Calculations with PBEsol in Quantum ESPRESSO 7.5 were used to establish at which share of Cl replaced by I the lattice parameter a of CsCl (CsCl type) comes to 4.388 Å, with a tolerance of 0.020 Å. Only the settings 0, 25, 50, 75 and 100 % can be used for the runs.

The first setting tested was 100 %, giving 4.504 Å. A value that was too high was obtained with the first run, which used an extreme setting. Settings on one side only are left to be tried. 75 % was run next and yielded 4.423 Å.

The change was in the right direction but insufficient, and 50 % was therefore tried next, yielding 4.326 Å. Neither 50 % nor 75 % gives a result within the tolerance of the target, although 4.388 Å lies between the two. No further settings are available between them. The best result is 4.423 Å, obtained with 75 %, and the target corresponds to about 66 % on a straight line between the two results.